Finding the biaxial strain in the (11-20) plane that gives GaN (wurtzite) the wanted mean nearest-neighbour distance

Calculations with PBE+D3(BJ) in CP2K were used to determine the biaxial strain in the (11-20) plane for which GaN (wurtzite) reaches a mean nearest-neighbour distance of 1.9692 Å, within 0.0010 Å. Calculations are available only at 0, +1.2, +2.4 and +3.6 %, so the answer is limited to these settings.

We started at 0 %, which gives 1.9627 Å.

So far the result is too low. Because stretching a crystal usually moves its atoms apart, the search continued with +1.2 % and obtained 1.9696 Å.

This lies within the tolerance around the target of 1.9692 Å, so the search ends after two runs.

To reach exactly 1.9692 Å, the interpolated setting would be about +1.13 %.